The aim is a mean nearest-neighbour distance of 1.8585 Å for Ti3SiO8 (P2/m), within 0.0007 Å, by changing the biaxial strain in the (001) plane. Each setting was calculated with PBEsol, using SIESTA 5.4.2. Since the calculations can only be done at -3.6, -2.4, -1.2 and 0 %, the question really comes down to which of these settings gets closest.

I started at 0 %, which gives 1.8681 Å. The current result is too high, and stretching a crystal usually moves its atoms apart. Putting those two together, the next setting to try was −1.2 %. It gave 1.8630 Å. From the last two runs, a linear estimate gives about −2.3 %. Taking the nearest available setting, −2.4 %, the result is 1.8581 Å. That is within the tolerance, so the search stops here.

Here are the same runs again as a table, in the order they were done.

| strain (%) | mean nearest-neighbour distance (Å) |
|---|---|
| 0 | 1.8681 |
| −1.2 | 1.8630 |
| −2.4 | 1.8581 |